The task is to find the biaxial strain in the (110) plane at which GeS2 (I-42d) has a volume per atom of 23.03 Å³, within 0.02 Å³. Each trial is a PBEsol calculation in GPAW 26.7.0. It should be borne in mind that the computations are limited to -1.5, -1, -0.5 and 0 %.

The opening run is made at 0 %, and it returns 23.36 Å³. It is known that stretching a crystal usually gives it more volume. With the present result too high, that points us towards −1 %, and the calculation there gives 23.14 Å³. Drawing a straight line through the two most recent results, we expect the target near −1.50 %. We therefore run at −1.5 %, the closest setting to hand, and obtain 23.04 Å³. This is within the tolerance, so the search stops here.